Target for YTaNbAlO8 (P2): volume per atom of 11.703 Å³, tolerance 0.008 Å³. The setting varied is strain along [010] under uniaxial stress. Calculations use PBE in VASP. The available settings are -1, 0, +1 and +2 %, and no others can be run.

At 0 % the result is 11.761 Å³.

As stretching a crystal usually gives it more volume, a value that is too high calls for a step toward −1 %. That run gives 11.708 Å³.

Close enough to the target of 11.703 Å³. Search finished.